# Searching crystals of three elements for a target maximum zone-centre phonon frequency without LO shift

Target: a maximum zone-centre phonon frequency without LO shift of 535.8 cm⁻¹, tolerance 20.0 cm⁻¹, among 14 crystals of three elements. The calculations use SevenNet-l3i5 in SevenNet and treat one candidate at a time. The volume per atom of each candidate is known from earlier calculations and appears below.

| candidate | volume per atom (Å³) |
|---|---|
| TiW3Si5 (Cm) | 14.110 |
| W3SnC (Pm-3m) | 15.292 |
| MnCoTe2 (Pmma) | 17.464 |
| MnAg2Sn (Heusler) | 18.785 |
| Cu2PtRh (R3m) | 13.671 |
| Zn3Te2S (I-4m2) | 26.303 |
| In5As2P3 (R3m) | 27.681 |
| Hf3Mo2N5 (Immm) | 11.269 |
| TiAl6W (P4/mmm) | 15.341 |
| Ti3InO6 (R3) | 11.592 |
| ReMoO6 (Pmm2) | 13.930 |
| GaInBi2 (P4_2/nmc) | 30.208 |
| TiNbN2 (P-6) | 11.312 |
| In3CuAg (P3m1) | 21.785 |

For crystals of three elements, earlier results link a larger volume per atom to a lower maximum zone-centre phonon frequency without LO shift in most cases. The search uses this to pick candidates. For In3CuAg, the first candidate, the calculation gives 138.5 cm⁻¹. Since the value is too low, we choose Hf3Mo2N5, whose volume per atom is smaller at 11.269 Å³. Its result is 569.6 cm⁻¹. The linear estimate from the last two results is a volume per atom of about 12.093 Å³. The nearest remaining candidate is Ti3InO6, at 11.592 Å³, which gives 542.3 cm⁻¹. This is the crystal sought. The search takes three runs in all.